We look for a crystal among 12 crystals of three elements with a shear modulus of 21.5 GPa. A deviation of up to 2.0 GPa is accepted. Each candidate is calculated separately with SevenNet 0.13.0 at the SevenNet-0 level. The volume per atom of every candidate is already known from earlier calculations. Here they are.

```
candidate	volume per atom (Å³)
WTeO6 (R32)	12.816
ZrHfSi4 (C2/m)	16.645
Sc2GeTe4 (Cmme)	29.692
Co6NiPt (P4/mmm)	11.533
ZrZn2Cu3 (P-3m1)	14.574
Ga6AsN5 (P31m)	13.472
ZnAl2S4 (spinel)	18.352
Li6Hf2S7 (C2/c)	18.487
Zr7VN8 (P-3m1)	12.277
B2PN (I-42d)	8.409
WMo2Si6 (C222)	13.586
Li3AsO4 (I4/mmm)	8.826
```

Among crystals of three elements, a larger volume per atom mostly goes with a lower shear modulus. This comes from earlier results. It helps us pick the next candidate.

We start with ZnAl2S4. The result is 38.6 GPa. The result is above the target. The next candidate should have a larger volume per atom. We take Li6Hf2S7, whose volume per atom is 18.487 Å³, and get 24.6 GPa. Since the value is too high, we look for a larger volume per atom. Sc2GeTe4 has 29.692 Å³. It gives 21.0 GPa. This crystal meets the target of 21.5 GPa within the tolerance. We stop here, after three runs.